## Screening crystals of three elements for a target Fermi velocity

The question is which of 15 crystals of three elements has a Fermi velocity of 8.187 ×10⁵ m/s, within 0.300 ×10⁵ m/s. We calculate the Fermi velocity with HSE06 in VASP, one candidate at a time. Before these calculations, the structures had already been relaxed with r2SCAN. The following table lists the mean atomic mass of each candidate, known before the search.

```json
[
  {"candidate": "TaNbW2", "structure": "Pmmm", "mean atomic mass (u)": 160},
  {"candidate": "NiIrSi2", "structure": "Pmm2", "mean atomic mass (u)": 77},
  {"candidate": "AlGaCo2", "structure": "Heusler", "mean atomic mass (u)": 54},
  {"candidate": "VGaS2", "structure": "R-3m", "mean atomic mass (u)": 46},
  {"candidate": "TiAlN2", "structure": "R-3m", "mean atomic mass (u)": 26},
  {"candidate": "In2TeSe", "structure": "R-3m", "mean atomic mass (u)": 109},
  {"candidate": "VGaSe2", "structure": "R-3m", "mean atomic mass (u)": 70},
  {"candidate": "TaNbN2", "structure": "P-3m1", "mean atomic mass (u)": 75},
  {"candidate": "TiMoC2", "structure": "R-3m", "mean atomic mass (u)": 42},
  {"candidate": "Pt2TeSe", "structure": "P4/mmm", "mean atomic mass (u)": 149},
  {"candidate": "Pt2SeS", "structure": "P4/mmm", "mean atomic mass (u)": 125},
  {"candidate": "InNiBi", "structure": "half-Heusler", "mean atomic mass (u)": 127},
  {"candidate": "Si2GeB", "structure": "C2/m", "mean atomic mass (u)": 35},
  {"candidate": "InCuPd2", "structure": "Heusler", "mean atomic mass (u)": 98},
  {"candidate": "AlGaRu2", "structure": "Heusler", "mean atomic mass (u)": 75}
]
```

Among crystals of three elements, a higher mean atomic mass has mostly gone together with a higher Fermi velocity in earlier results. That trend helps decide which candidate to try next. The search begins with AlGaCo2, with a Fermi velocity of 4.492 ×10⁵ m/s. That is too low, so the next candidate should have a higher mean atomic mass. We chose In2TeSe, whose mean atomic mass is 109 u, and it gives 8.377 ×10⁵ m/s. This crystal meets the target within the tolerance, so no further candidates were needed after two runs.